Crystals of space group P2_1/c: finding a match for a target refractive index at 589 nm with excitons

The question is which of 8 crystals of space group P2_1/c reaches a refractive index at 589 nm with excitons of 1.662, give or take 0.020. Each candidate gets its own HSE06+BSE calculation in VASP 6.6.1. For the structures, we started from ones relaxed with HSE06+D3. The table below collects the energy of the first bright exciton of the candidates, as found in earlier calculations.

```
candidate  first bright exciton (eV)
CdH6C2                         4.140
H4CN2O                         4.781
H4CSN2                         4.663
H3CF                           7.310
SiH3F                          5.282
H4C5                           3.146
TeH4CN2                        3.128
HgH6C2                         4.499
```

Looking at earlier results for crystals of space group P2_1/c, we see that a higher energy of the first bright exciton usually comes with a lower refractive index at 589 nm with excitons. That tells us where to look. First up is SiH3F: 1.596. Too low. Next is H4CN2O, whose energy of the first bright exciton is lower at 4.781 eV, and it gives 1.635. The linear estimate from the last two results says energy of the first bright exciton should be about 4.434 eV. We take HgH6C2, with 4.499 eV, the closest left, and get 1.915. Fitting a straight line through the last two results, we'd want an energy of the first bright exciton of roughly 4.754 eV. H4CSN2 comes closest among the rest at 4.663 eV. It gives 1.796. If you put the results so far next to the rule that guided the search, the window for energy of the first bright exciton is 4.663 eV to 4.781 eV. That's where the crystal we're after should be. The trouble is that none of the remaining candidates lands there. Our nearest result is for H4CN2O: 1.635.